For Cd2SO (P3m1), we search for the biaxial strain in the (0001) plane that gives a volume per atom of 20.28 Å³ within 0.03 Å³. The calculations use PBEsol in VASP. Calculations are possible at 0, +1.2, +2.4 and +3.6 % and at no intermediate or further settings.

At +1.2 %, the first run yields 20.50 Å³. So far the result is too high, and stretching a crystal usually gives it more volume. The search therefore continues with 0 % and obtains 20.27 Å³. This is close enough to the target of 20.28 Å³, which ends the search after two runs.